Search over biaxial strain in the (11-20) plane for Ti2Nb3N5 (R-3m). Target density: 7.20 g/cm³ within 0.01 g/cm³. Each run is a PBE calculation in the unnamed plane-wave code. The choice is limited to -1, -0.5, 0, +0.5 and +1 %. Runs at other settings are not possible.

The search starts at 0 %, which gives 7.15 g/cm³. The result is too low. From physics, stretching a crystal usually lowers its density. That points to −0.5 % as the next setting. −0.5 % gives 7.20 g/cm³. This is close enough. The search is complete after two runs.